The density of Ni4CuAuSn2 (R-3m) is to reach 10.406 g/cm³ within 0.030 g/cm³. The biaxial strain in the (0001) plane needed is found by calculations with PET-OMat-S in UPET. Only the settings 0, +1.5, +3 and +4.5 % are available for runs.

At +1.5 % the value is 10.606 g/cm³. The result is too high, and stretching a crystal usually lowers its density. The search therefore continues with +4.5 %, giving 10.175 g/cm³.

A straight line through the last two runs reaches the target at about +2.9 %. The nearest available setting, +3 %, gives 10.396 g/cm³. The search is complete after three runs, as this result lies within tolerance.

Runs in chronological order:

| strain (%) | density (g/cm³) |
|---|---|
| 1.5 | 10.606 |
| 4.5 | 10.175 |
| 3 | 10.396 |